This search looks for the pressure that gives SnPb6S7 (R-3m) a lattice parameter c of 72.2483 Å, with a tolerance of 0.0900 Å. All runs use PBE in SIESTA. The available settings are limited to 0, 1.5, 3 and 4.5 GPa.

The first run, at 0 GPa, gives 72.8854 Å. It is known that pressure usually shortens the lattice parameters. The value so far being too high, 1.5 GPa was chosen next and gave 72.2435 Å. The target of 72.2483 Å is met within the tolerance, and the search is complete.